Finding the strain along [111] under uniaxial stress that gives CaIn (CsCl type) a chosen volume per atom

For CaIn (CsCl type), we search for the strain along [111] under uniaxial stress that brings the volume per atom to 29.41 Å³, accepting any result within 0.04 Å³. All runs use PBE in VASP. Runs are available at -2, -1, 0, +1 and +2 % and at no other settings.

The first run, at 0 %, gives 28.98 Å³. The value obtained so far is too low. Since stretching a crystal usually gives it more volume, the next run uses +1 %, which gives 29.19 Å³.

The linear estimate from the last two runs is about +2.0 %. The nearest setting we can use is +2 %, and it gives 29.41 Å³. The result is close enough to the target of 29.41 Å³, and no further runs are needed.